The question is which of 15 crystals that contain sulfur reaches a density of 6.459 g/cm³, with a tolerance of 0.090 g/cm³. Candidates are calculated individually with PET-MAD-S 1.6 in UPET.

The mean atomic mass is already known for every candidate and is listed below.

| candidate | structure | mean atomic mass (u) |
|---|---|---|
| Y3AlCdS7 | P6_3 | 52.5 |
| Ba2SrSO6 | Fm-3m | 49.0 |
| Na4AuBiS4 | C2/m | 62.6 |
| Cd6TeSe3S2 | Pm | 91.9 |
| Sn4Se3S | P4/mmm | 93.0 |
| Cd6TeSe4S | Cm | 95.8 |
| AlAgS2 | P3m1 | 49.7 |
| In2CS | R3m | 68.4 |
| ZrHf2SnS8 | I-42m | 68.6 |
| ZrTiCS | R3m | 45.8 |
| Ba2Se3S | P1 | 90.6 |
| LiSbS3 | R3c | 45.0 |
| Bi4Se3SI4 | Pm | 134.4 |
| MoS2O9 | P4/mmm | 25.3 |
| MgCdS2 | R-3m | 50.2 |

For crystals that contain sulfur, earlier results link a higher mean atomic mass with a higher density in most cases. Candidates are picked on that basis.

The first candidate is Ba2SrSO6, with a density of 5.979 g/cm³.

To bring the value up, Na4AuBiS4 is calculated next, with a higher mean atomic mass of 62.6 u. It yields 4.250 g/cm³.

Against the trend, Na4AuBiS4 moves the result away from the target. The search continues, with mean atomic mass treated as a guide rather than a rule. Since the value is below the target, a crystal with a higher mean atomic mass is chosen next. This is Cd6TeSe4S (95.8 u), which gives 5.448 g/cm³.

Joining the two most recent results by a straight line indicates a mean atomic mass of about 123.8 u. Among those left, Bi4Se3SI4 (134.4 u) lies nearest and gives 6.488 g/cm³.

With this result the target of 6.459 g/cm³ is met, and the search stops after four runs.